## Selection of crystals of space group I-4m2 by minimum optical phonon frequency

This memo describes a search among 15 crystals of space group I-4m2 for one with a minimum optical phonon frequency of 33.17 cm⁻¹, within 4.00 cm⁻¹. Candidates are calculated one by one with PBEsol in the unnamed plane-wave code. The candidates and their bulk modulus, as obtained in earlier calculations, are listed in the table below.

```json
[
  {"candidate": "TiTa2NbGe4", "bulk modulus (GPa)": 152.1},
  {"candidate": "VWC", "bulk modulus (GPa)": 249.0},
  {"candidate": "AlGa4Sb5", "bulk modulus (GPa)": 52.1},
  {"candidate": "Hg5Se2S3", "bulk modulus (GPa)": 56.6},
  {"candidate": "TaAl2Ru", "bulk modulus (GPa)": 188.6},
  {"candidate": "BaMgGa3", "bulk modulus (GPa)": 47.6},
  {"candidate": "GaIn2As2N", "bulk modulus (GPa)": 78.1},
  {"candidate": "HfNiRuSi2", "bulk modulus (GPa)": 203.1},
  {"candidate": "AlGa2In2N5", "bulk modulus (GPa)": 167.0},
  {"candidate": "InAgAu2", "bulk modulus (GPa)": 128.1},
  {"candidate": "YTaSi2O8", "bulk modulus (GPa)": 215.4},
  {"candidate": "NbAl2Ni", "bulk modulus (GPa)": 151.9},
  {"candidate": "Ga3In2Sb5", "bulk modulus (GPa)": 47.3},
  {"candidate": "CoCuRhMo", "bulk modulus (GPa)": 260.0},
  {"candidate": "SiGe9", "bulk modulus (GPa)": 70.5}
]
```

Among crystals of space group I-4m2, a higher bulk modulus has in earlier results mostly gone with a higher minimum optical phonon frequency. The choice of candidates is guided accordingly.

Starting with VWC, the calculation yields a minimum optical phonon frequency of 125.22 cm⁻¹.

The result lies above the target, so GaIn2As2N is taken next because of its lower bulk modulus of 78.1 GPa. It gives 51.58 cm⁻¹.

To lower the result, the next crystal has a lower bulk modulus: Ga3In2Sb5, at 47.3 GPa. Its calculation gives 35.03 cm⁻¹.

This is the crystal in question, and no further candidates are examined.